For Ta2CrN3 (P-62m) I wanted the pressure at which the lattice parameter a reaches 5.070 Å, within 0.003 Å. I searched for it with PET-OMat-S calculations in UPET 0.3.1. The available settings are 0, 3, 6, 9 and 12 GPa. No runs are possible between or beyond these values.

My first run was at 0 GPa. It gave 5.108 Å. At this point the result was too high. It is known that pressure usually shortens the lattice parameters, and that told me which side to search on. The next setting was 3 GPa, with a result of 5.089 Å. Drawing a straight line through the last two results, I expected the target near 6.0 GPa. The closest setting I could use was 6 GPa, which gave 5.071 Å. Since this lies within the tolerance, no further runs were needed. The search took three runs in total.